Among 11 point defects in crystals that contain nitrogen, one with a change in volume per atom of −1.62 % to within 0.40 % is sought. Each candidate in turn is calculated with PET-MAD-S 1.6 in UPET. Earlier calculations give the distance to the site's neighbours of each candidate, as listed below.

```
candidate,crystal structure,defect,mean distance to neighbours (Å)
GaIn3N4,P-43m,"Zn-doped, cell of 32 atoms",2.0615
ZrN,rock salt,"C-doped, cell of 32 atoms",2.2762
Zr2HfCN2,P-3m1,"S-doped, cell of 24 atoms",2.4536
YSc2N3,P2/m,16.7% Ge,2.7245
Ti3CN2,P-3m1,25% P,2.5369
Sc5GaN6,P4/mmm,8.33% Si,2.3782
Hf2CN,P4/mmm,25% S,2.4431
ZrVN2,P-3m1,"Nb-doped, −4.5% biaxial strain in the (0001) plane, cell of 36 atoms",2.2639
InN,rock salt,"W-doped, cell of 32 atoms",2.1270
GaIn3As2N2,P-4m2,25% Sn,2.7055
HfNbN2,P-6m2,25% Ta,2.2014
```

Previous results for point defects in crystals that contain nitrogen show distance to the site's neighbours and change in volume per atom rising mostly together, those with a larger distance to the site's neighbours having a larger change in volume per atom. This guides the selection. For Ti3CN2 with 25% P, the first candidate, the calculated change in volume per atom is 8.91 %. The result is too high. The next candidate therefore has a smaller distance to the site's neighbours: W-doped InN, at 2.1270 Å, which gives 1.21 %. This is too high, so a crystal with a smaller distance to the site's neighbours comes next: Zn-doped GaIn3N4, with a distance to the site's neighbours of 2.0615 Å. It gives −1.41 %. The value matches −1.62 % within the tolerance, so this is the crystal sought.